## The density of states near the Fermi level of crystals of space group I4mm that contain nitrogen: finding a match to a target

With PBE in Quantum ESPRESSO 7.5, the density of states near the Fermi level of 10 crystals of space group I4mm that contain nitrogen is calculated in turn to find one within 0.01 states/eV per atom of 0.31 states/eV per atom.

The volume per atom of the candidates, taken from earlier calculations, is listed below.

| candidate | volume per atom (Å³) |
|---|---|
| HfNb2CN2 | 11.377 |
| HfTi2CN2 | 10.638 |
| Zr2HfCN2 | 12.312 |
| ZrTiNbN3 | 10.934 |
| Zr2V3C2N3 | 10.510 |
| Zr2Ta3C2N3 | 11.539 |
| Zr2NbCN2 | 11.945 |
| TiNb2CN2 | 10.627 |
| Nb2VCN2 | 10.436 |
| Zr2Nb3C2N3 | 11.588 |

Among crystals of space group I4mm that contain nitrogen, a larger volume per atom mostly goes with lower values of density of states near the Fermi level, according to earlier results. The search uses this.

For Zr2Nb3C2N3, the first candidate, the density of states near the Fermi level is 0.37 states/eV per atom. The value is too high, so Zr2NbCN2 is tried next for its larger volume per atom of 11.945 Å³. It gives 0.31 states/eV per atom. That meets the target of 0.31 states/eV per atom, and the search stops after two runs.